The question here is which of 11 crystals that contain aluminium has a minimum direct gap of 8.5 eV, within 0.3 eV. We calculate the minimum direct gap one candidate at a time, with GLLB-SC in GPAW 26.7.0. We started from structures that had been relaxed with PBEsol. For every candidate the mean atomic mass is known in advance, as shown here.

| candidate | structure | mean atomic mass (u) |
|---|---|---|
| AlIn3AsP3 | Aem2 | 67.41 |
| AlGa3P4 | Amm2 | 45.01 |
| Al2O3 | R-3 | 20.39 |
| GaAlP2 | P-4m2 | 39.66 |
| Y2AlN3 | Immm | 41.14 |
| GaAl3As4 | P-4m2 | 56.29 |
| ZnAl4SnO8 | C2/m | 30.00 |
| NaAlO2 | R-3m | 20.49 |
| TaAlO4 | C2/c | 45.32 |
| ZnAl2S4 | spinel | 35.37 |
| AlIn2Sb3 | I-4m2 | 103.65 |

Among crystals that contain aluminium, a higher mean atomic mass has mostly gone with a smaller minimum direct gap in earlier results, and the search uses this to choose candidates.

We start with ZnAl2S4, which gives 4.0 eV. Since we fell short, the next choice is Al2O3, with a lower mean atomic mass of 20.39 u. Its result is 9.5 eV. A linear estimate from the last two results points to a mean atomic mass of roughly 23.11 u. We take NaAlO2, at 20.49 u the nearest one left, and obtain 8.7 eV. This is the crystal we were looking for, and the search ends here.